# Setting the strain along [001] under uniaxial stress to obtain a given mean nearest-neighbour distance for Ga5InN6 (Cm)

Using PET-OMAD-S in UPET 0.3.1, we determine the strain along [001] under uniaxial stress at which Ga5InN6 (Cm) attains a mean nearest-neighbour distance of 1.9658 Å, to within 0.0005 Å. We compute this quantity only at 0, +1, +2 and +3 %.

The search begins at +1 %, which yields 1.9606 Å. The value so far is too low. Since stretching a crystal usually moves its atoms apart, the next run uses +2 %, which gives 1.9636 Å. Drawing a straight line through the two latest results places the target at about +2.7 %. At the nearest setting, +3 %, we find 1.9660 Å. This run satisfies the tolerance and completes the search.